Which of 17 crystals that contain zinc has an effective electron mass of 0.35 mₑ, within 0.01 mₑ? The effective electron mass is calculated with SCAN in VASP, one candidate at a time. All structures come from an earlier relaxation with PBEsol. The minimum direct gap of each candidate is known from earlier calculations and is listed below.

```
candidate,structure,minimum direct gap (eV)
ZnGa2Se4,I-4,1.939
MgZnGe2O4,P3m1,0.993
Zn2Al3GaO8,Cm,2.853
Mg3Zn2O5,R-3m,3.031
ScZnAlO4,R3m,3.750
Lu2ZnO4,I4/mmm,3.195
Zn4CdS5,R3m,2.126
MgZn3O4,Amm2,1.681
ZnGaTlO4,R3m,0.724
Zn3N2O8,P2_1/c,4.102
ZnAlInO4,R3m,2.309
Mg2ZnO3,P-3m1,3.875
MgZnO2,Pmn2_1,2.303
ZnGa2S4,I-4,2.921
MgZn3Se4,Cm,2.058
Zn5TeSe2S2,I-4m2,1.618
Zn3Se2S,Imm2,2.044
```

The search is guided by a trend seen in earlier results for crystals that contain zinc: where the minimum direct gap is larger, the effective electron mass is mostly larger as well.

1. First comes ScZnAlO4. Its effective electron mass is 0.42 mₑ.
2. The result is too high. A crystal with a smaller minimum direct gap follows, Lu2ZnO4 at 3.195 eV, and gives 0.35 mₑ.

The result lies within the tolerance, so this crystal is the one sought. The search took two runs.